The aim is to find which of 11 crystals that contain gallium has an effective electron mass of 0.37 mₑ, within 0.01 mₑ. The effective electron mass is calculated for one candidate at a time with rSCAN in GPAW. The calculations used crystal structures relaxed with PBEsol. Earlier calculations provide the minimum direct gap for all candidates, as listed below.

```
candidate,structure,minimum direct gap (eV)
ScGaN2,R3m,2.83
Al2GaInO6,R3,4.08
Y2GaInO6,R3,3.65
Sr2GaSbO6,Fm-3m,1.77
Al2GaP2N,I-4m2,0.80
YGa4BN6,P3m1,2.17
Sr2TaGaO6,Fm-3m,4.48
AlGaInAs3,Imm2,0.97
AlGaIn2O6,P-6m2,2.75
GaAlN2,C2,2.73
LiGaS2,P-3m1,2.46
```

The choice was guided by earlier results for crystals that contain gallium, in which a larger minimum direct gap mostly comes with a larger effective electron mass.

YGa4BN6 is calculated first. Its effective electron mass is 0.23 mₑ. Too low a value calls for a larger minimum direct gap. The next candidate, AlGaIn2O6 with 2.75 eV, gives 0.26 mₑ. The value is below the target, and Y2GaInO6, with a larger minimum direct gap of 3.65 eV, is tried next. It gives 0.37 mₑ. With this result the search is complete: this crystal is the one required.